# A crystal with the wanted maximum zone-centre phonon frequency without LO shift among crystals of space group P4mm

Which of 14 crystals of space group P4mm has a maximum zone-centre phonon frequency without LO shift of 334.2 cm⁻¹, within 30.0 cm⁻¹? We calculate the maximum zone-centre phonon frequency without LO shift for one candidate at a time, with PET-OMat-S in UPET 0.3.1.

The mean atomic mass of each candidate is already known:

```
candidate   mean atomic mass (u)
NbAlCuRh                   71.59
Al2NiCu                    44.05
CuRhMo2                    89.59
TiNbMo2O10                 35.19
Au5Pt3                    196.26
MgTiOs2C4                  62.58
Ti2CoCu                    54.55
CaZrNi6B                   54.92
Sr2VGaN4                   43.99
TaWMo2N2                   97.45
NbCo2Mo                    76.68
SrCaMn2Bi4                134.19
NiPtRu3Si5                 69.74
Ti2V2SiGe                  49.72
```

For crystals of space group P4mm, earlier results link a higher mean atomic mass mostly to a lower maximum zone-centre phonon frequency without LO shift. The next candidate is chosen accordingly. Run 1, Ti2V2SiGe: 378.8 cm⁻¹. The result is above the target, so the next candidate has a higher mean atomic mass. CaZrNi6B, at 54.92 u, gives 482.9 cm⁻¹. CaZrNi6B breaks the rule of thumb, moving the result away from the target. So mean atomic mass is not all that counts, and the search goes on. Since the value is too high, we pick NbAlCuRh, whose mean atomic mass is higher at 71.59 u. The result is 309.1 cm⁻¹. With the target, 334.2 cm⁻¹, met, this is the crystal sought. The search ends after three runs.